The question was which of these 11 crystals that contain arsenic has an effective electron mass of 0.7 mₑ, give or take 0.1 mₑ. I ran the candidates one by one with r2SCAN in VASP. Before these runs, the structures were relaxed with a different method, LDA. Earlier calculations give the band gap for each candidate:

```
candidate,band gap (eV)
YAlAsP (R3m),1.573
Al6Sb2As3P (Pmm2),1.125
In3As2P (Imm2),0.629
In2AsP (P3m1),0.672
Pb3AsPO8 (R3m),3.661
Cs2YAsSe (P-6m2),0.329
In4As3P (Pc),0.539
AlGa4In3As8 (Pm),0.849
AlGaSbAs (P3m1),0.831
AlGaIn2As2P2 (Pmm2),1.394
Al3Ga2In3As8 (Pm),1.277
```

For crystals that contain arsenic, earlier results show a clear trend. A larger band gap usually means a larger effective electron mass. So I picked candidates with that in mind.

1. The first candidate was AlGaSbAs. Its effective electron mass came out at 0.2 mₑ.
2. That is too low, so I picked a crystal with a larger band gap: YAlAsP, at 1.573 eV. It gave 0.5 mₑ.
3. The value was too low, so the next candidate needed a larger band gap. Pb3AsPO8 has 3.661 eV. Its result was 0.6 mₑ.

That matches 0.7 mₑ within the tolerance. This is the one. It took three runs.